## Screening films with (110) faces that contain gold for a chosen surface energy

The target is a surface energy of 0.995 J/m², within 0.040 J/m², among 12 films with (110) faces that contain gold. Each candidate is calculated separately with PBE in GPAW 26.7.0. The mean nearest-neighbour distance of the candidates, taken from earlier calculations, is listed below.

| candidate | crystal structure | film | mean nearest-neighbour distance (Å) |
|---|---|---|---|
| Au(110) | fcc | 13.3 Å | 2.8891 |
| InAu(110) | P4/mmm | 8.0 Å | 2.9767 |
| LaMgAlAu(110) | F-43m | 12.7 Å | 2.9817 |
| ScAuGe(110) | half-Heusler | 6.7 Å | 2.7095 |
| In4Au(110) | Ccce | 8.6 Å | 2.8304 |
| LuInAu2(110) | Heusler | 7.4 Å | 2.9771 |
| CoAuSi2(110) | Pmc2_1 | 9.0 Å | 2.3117 |
| RbKAu2(110) | Heusler | 11.6 Å | 3.4738 |
| AgAu(110) | P4/mmm | 10.3 Å | 2.9030 |
| ScAuSn(110) | half-Heusler | 9.2 Å | 2.7697 |
| AlGaAu(110) | half-Heusler | 6.5 Å | 2.6489 |
| KNaAu2(110) | P4/mmm | 10.7 Å | 3.0708 |

In earlier results for films with (110) faces that contain gold, mean nearest-neighbour distance and surface energy mostly move in opposite directions, a larger mean nearest-neighbour distance coming with lower values of surface energy. The next candidate is chosen accordingly.

Calculated first, ScAuGe(110) gives 1.351 J/m².

The value is too high, so InAu(110) is tried next for its larger mean nearest-neighbour distance of 2.9767 Å. It gives 0.332 J/m².

Through the last two results, a straight line meets the target near a mean nearest-neighbour distance of 2.8028 Å. In4Au(110), with 2.8304 Å, is closest of those left and gives 0.454 J/m².

That is too low, so a crystal with a smaller mean nearest-neighbour distance comes next: ScAuSn(110), with 2.7697 Å. It gives 1.241 J/m².

The results so far and the rule that guided the search place the wanted mean nearest-neighbour distance between 2.7697 Å and 2.8304 Å, but no untried candidate falls in that range. The closest result, after four runs, was that of ScAuSn(110), at 1.241 J/m².